# Choice of biaxial strain in the (110) plane for a target volume per atom of SrWO4 (I4_1/a)

We search for the biaxial strain in the (110) plane that brings the volume per atom of SrWO4 (I4_1/a) to 14.446 Å³, within 0.030 Å³, using HSE06 calculations in VASP 6.6.1. Only the settings -3.6, -2.4, -1.2 and 0 % are accessible to the calculations.

We start at 0 % and obtain 14.900 Å³. The value so far is too high. Since stretching a crystal usually gives it more volume, the next setting is -1.2 %, which gives 14.674 Å³.

By linear estimate from the last two runs, the target lies at about -2.4 %. The run at -2.4 %, the nearest setting available, gives 14.451 Å³. This is within tolerance of the target, 14.446 Å³, and the search ends after three runs.